## Screening crystals of space group P6_3mc that contain carbon by bulk modulus

The question was which of 8 crystals of space group P6_3mc that contain carbon has a bulk modulus of 142.9 GPa, within 0.5 GPa. I calculated the bulk modulus one candidate at a time with PET-OMat-S+D3(BJ) in UPET. I have listed the volume per atom for every candidate below, as known from earlier calculations.

| candidate | volume per atom (Å³) |
|---|---|
| TaGaC2 | 13.48 |
| VInC2 | 13.79 |
| TaInC2 | 15.27 |
| NbInC2 | 15.36 |
| ZrSiC2 | 13.24 |
| SiSnC2 | 13.08 |
| TiSiC2 | 11.61 |
| NbGaC2 | 13.51 |

For crystals of space group P6_3mc that contain carbon, previous results suggest that the volume per atom and the bulk modulus mostly move in opposite directions. Candidates with a larger volume per atom should therefore have a lower bulk modulus, and I chose on that basis.

Starting with TaGaC2, I got a bulk modulus of 158.8 GPa. That is too high, so the next candidate needed a larger volume per atom: TaInC2, with 15.27 Å³. It gave 150.1 GPa. Too high, so I picked NbInC2, whose volume per atom of 15.36 Å³ is larger. Its result was 143.2 GPa. Since this is within the tolerance, this crystal is the answer, found after three runs.